# Which share of Mg replaced by Ca gives MgSe (zinc blende) the wanted lattice parameter a

Finding the share of Mg replaced by Ca at which the lattice parameter a of MgSe (zinc blende) is 6.492 Å, within 0.030 Å, took several PBEsol calculations in the unnamed code, which I describe below. Bear in mind that the calculations can be set up at 0, 16.7, 83.3 and 100 % and at no other settings.

To begin with I tried 0 %, which gave 5.937 Å. Since the starting run sat at the extreme end of the range and its result was already too low, the search could only move the other way. I tried 83.3 % next and got 6.407 Å. A straight line through the last two runs reaches the target at about 98 %, and the nearest setting available is 100 %, which gave 6.502 Å. Since this lies within the tolerance, the search was complete after three runs.

To keep things in one place, I have collected all of those runs below, in the order they were made.

```
share replaced (%)  a (Å)
0                   5.937
83.3                6.407
100                 6.502
```